For Na2Pt (P6_3/mmc), which biaxial strain in the (10-10) plane gives a density of 6.06 g/cm³ within 0.01 g/cm³? Calculations with PBE in GPAW decide. Only the settings 0, +0.5, +1 and +1.5 % are available for calculation.

First result, at 0 %, is 6.16 g/cm³. It is known that stretching a crystal usually lowers its density. With the value too high, the search moves to +0.5 %, which gives 6.13 g/cm³. A straight line through the last two runs reaches the target at about +1.67 %. The nearest available setting is +1.5 %, which gives 6.06 g/cm³. The result lies within the tolerance around the target 6.06 g/cm³. The search stops after three runs.

Each run described above appears below, listed in the order it was made.

```
strain (%),density (g/cm³)
0,6.16
0.5,6.13
1.5,6.06
```